Which of 10 crystals with the rock-salt structure has a minimum direct gap of 3.4 eV, to within 0.2 eV? We calculate the minimum direct gap one candidate at a time with PBEsol in the unnamed plane-wave code.

Earlier calculations give the shortest interatomic distance for every candidate, as listed here.

```json
[
  {"candidate": "LiBr", "shortest distance (Å)": 2.706},
  {"candidate": "GaN", "shortest distance (Å)": 2.110},
  {"candidate": "AgI", "shortest distance (Å)": 2.992},
  {"candidate": "NaCl", "shortest distance (Å)": 2.801},
  {"candidate": "CaSe", "shortest distance (Å)": 2.934},
  {"candidate": "SrTe", "shortest distance (Å)": 3.303},
  {"candidate": "AgCl", "shortest distance (Å)": 2.724},
  {"candidate": "PbTe", "shortest distance (Å)": 3.221},
  {"candidate": "PbS", "shortest distance (Å)": 2.951},
  {"candidate": "NaBr", "shortest distance (Å)": 2.964}
]
```

Among crystals with the rock-salt structure, a larger shortest interatomic distance has in earlier results mostly gone with a smaller minimum direct gap, and we use this to pick the next candidate.

The search begins with AgI. Its calculated minimum direct gap is 2.5 eV.

Too low, so we pick a smaller shortest interatomic distance. For NaCl, with 2.801 Å, we get 5.0 eV.

A straight line through the last two points reaches the target at a shortest interatomic distance near 2.923 Å. The best match left is CaSe, with a shortest interatomic distance of 2.934 Å, which gives 2.9 eV.

To sum up the search: to reach 3.4 eV, the wanted crystal would need a shortest interatomic distance somewhere between 2.801 Å and 2.934 Å. This follows from the rule we used and from the results we already have. Among the candidates not yet tried, none has a shortest interatomic distance in that range, so we end the search here. The best we reached was 2.9 eV, for CaSe.